The share of Sn replaced by Si is adjusted until the longitudinal speed of sound of SnO2 (rutile) lies within 0.200 km/s of 9.257 km/s. Each run uses PET-OMAD-S as implemented in UPET. Each calculation must use one of the settings 25, 50, 75 and 100 %. Settings outside this list are not available.

The initial setting is 25 %. It gives 7.079 km/s. The first run was made at an extreme setting. Its result was too low. This left only the settings on one side as candidates. The next choice was 75 %, which gave 9.371 km/s. This result lies within the tolerance, so the search ends here. The setting for exactly 9.257 km/s, interpolated between the runs, is about 72.5 %.